The question here is which pressure brings the lattice parameter c of Al4P2TeSe (Fmm2) to 10.82 Å within 0.04 Å, and we address it with LDA in CP2K 2026.2. Only the settings 0, 1.5, 3 and 6 GPa were available for the calculations, and any answer must be drawn from them.

The search opens with a run at 0 GPa, which gives 11.23 Å. The value so far was too high. Because pressure usually shortens the lattice parameters, the next run used 1.5 GPa, which gave 11.00 Å. A straight line through the last two runs reaches the target at about 2.7 GPa. The nearest available setting is 3 GPa, which gives 10.80 Å. The value is therefore acceptable, and the search concludes after three runs in total.